# Pressure needed for a chosen mean nearest-neighbour distance in Ge2SeS (Pmn2_1)

The mean nearest-neighbour distance of Ge2SeS (Pmn2_1) should come to 2.5326 Å, give or take 0.0010 Å. We vary the pressure and compute the mean nearest-neighbour distance with rVV10 in Quantum ESPRESSO 7.5. We can only run the calculations at 0, 1.5, 3 and 4.5 GPa.

The first run, at 0 GPa, gives 2.5417 Å. So far the result is too high. We know that pressure usually brings the atoms closer together. This points to 1.5 GPa, which gives 2.5332 Å. The result meets the tolerance. We stop here.